# Selection of a crystal with a prescribed maximum atomic spin moment from crystals that contain barium

Out of 11 crystals that contain barium, the search looks for one with a maximum atomic spin moment of 1.008 μB ± 0.100 μB. Each candidate is calculated in turn with LDA in Quantum ESPRESSO. The crystal structures were relaxed beforehand with PBEsol.

Earlier calculations give the following values of density of states near the Fermi level for the candidates.

```
candidate,structure,DOS within 0.2 eV of the Fermi level (states/eV per atom)
BaCoSO,Cmcm,0.7
Ba2CoWO6,Fm-3m,0.5
BaCoPtAs2,I-4m2,0.8
Ba2NbFeO6,P4/mmm,0.3
Ba2TaRuO6,P4/mmm,0.4
BaCo2As2,I4/mmm,0.9
BaZrFe2O6,P4/mmm,0.5
BaHfFe2O6,P4/mmm,0.5
BaTi3O6,P4/mmm,0.6
Ba2TaFeO6,P4/mmm,0.2
Ba2VSbO6,Fm-3m,0.6
```

Earlier results for crystals that contain barium show that those with a higher density of states near the Fermi level mostly have a smaller maximum atomic spin moment. This guides the choice of the next candidate.

The first candidate is Ba2CoWO6, with a maximum atomic spin moment of 2.526 μB. To bring the result down, a crystal with a higher density of states near the Fermi level is chosen, namely BaCoPtAs2 at 0.8 states/eV per atom, and it yields 0.960 μB. This crystal is the one that was sought, and the search ends here.